The minimum direct gap of NaCl (rock salt) is to be brought to 5.08 eV, within 0.01 eV, by choosing the biaxial strain in the (001) plane. Calculations use PBEsol in Elk 10.4.9. Only the settings -1.5, -0.75, 0, +0.75 and +1.5 % are available for calculation.

A first calculation at 0 % gives 5.04 eV. The value is too low. The direction is not yet known, so a further run is made at -0.75 %. It yields 5.08 eV. This is within the tolerance. The search is complete.